The minimum direct gap of crystals that contain zirconium and the search for a specified value

Which of 10 crystals that contain zirconium has a minimum direct gap of 1.597 eV, to within 0.050 eV? To answer this, candidates are calculated one after another with G0W0@PBE in ABINIT 10.8.3. The calculations were performed on structures that had been relaxed with PBE+D3(BJ) beforehand.

Known values of the mean atomic mass are listed for each candidate in the table below.

| candidate | mean atomic mass (u) |
|---|---|
| ZrO2 (CdI2 type) | 41.1 |
| ZrPCl (P3m1) | 52.5 |
| Zr2Se3S (P3m1) | 75.2 |
| ZrPtS4 (P2/m) | 69.1 |
| ZrSnSe2S2 (P3m1) | 72.0 |
| ZrHfSe2S2 (Pm) | 82.0 |
| ZrHfSeS3 (P3m1) | 74.1 |
| ZrSnSeS3 (P3m1) | 64.2 |
| ZrHfSe3S (P3m1) | 89.8 |
| ZrSnSe3S (P3m1) | 79.8 |

Earlier results for crystals that contain zirconium show that those with a higher mean atomic mass mostly have a smaller minimum direct gap. This guides the choice of candidates.

The first calculation, for ZrHfSeS3, gives 1.980 eV. The value is above the target. A higher mean atomic mass is therefore sought, and ZrSnSe3S (79.8 u) is calculated next, giving 1.452 eV. A linear estimate from the last two results places the target near a mean atomic mass of 78.2 u. The nearest remaining candidate is Zr2Se3S, with 75.2 u, which yields 1.571 eV. Accordingly, this is the crystal sought, and the search is concluded.